In this part I wanted to find out which of 11 crystals that contain copper has an effective hole mass of 0.265 mₑ, within 0.020 mₑ. I calculated the effective hole mass for one candidate at a time with HSE06 in the unnamed code.

The table below lists the band gap of each candidate, taken from earlier calculations.

```
candidate	structure	band gap (eV)
CaCu2Te2	P-3m1	1.93
Cu4SeC4S3N4	R3m	3.40
YCuSO	P4/nmm	2.68
TlCu2BSe4	I-4	1.02
CdCu2SnSeS3	Cm	1.08
Cu3P	ReO3 type	1.44
CuInS2	P-4m2	1.21
HfZnCu2Se4	I-4	2.10
AlInCu2SeS3	P1	1.93
TiZnCu2Se2S2	Fmm2	1.34
ZnCu2GeSe4	I-4	1.15
```

I chose the next candidate based on earlier results for crystals that contain copper, where a larger band gap usually comes with a larger effective hole mass.

I started with TlCu2BSe4, which gave 0.228 mₑ. To bring the result up, I went to ZnCu2GeSe4, which has a larger band gap (1.15 eV). Its result was 0.276 mₑ. This crystal is the one I was looking for, so the search ended there.